The question: at which biaxial strain in its plane does the film height of YInTe2Cl2 (single layer) reach 3.544 Å, within 0.010 Å? We answer it with PBE calculations in VASP 6.6.1. The setting is limited to a fixed set. It can take 0, +1.2, +2.4 and +4.8 %, and nothing in between.

The first run is at +1.2 %. It gives 3.486 Å. The value is too low. We do not yet know the direction, so we try 0 %. This gives 3.537 Å. This meets the target of 3.544 Å. The search took two runs.